Question: which pressure gives CaSe (rock salt) a band gap of 3.58 eV, to within 0.02 eV? Runs with VASP 6.6.1 at the G0W0@PBE level settle it. The geometries come from an earlier PBEsol relaxation. The calculations are limited to 0, 1.5, 3 and 6 GPa.

At 6 GPa, the starting value is 3.20 eV. Since the first run was already at an end of the range and came out too low, all remaining settings lie on one side. 1.5 GPa is next and gives 3.48 eV.

A linear estimate from the last two runs puts the target at about -0.1 GPa, so we run the closest setting, 0 GPa, and get 3.58 eV. That is within tolerance, so no further run is needed. The search took three runs.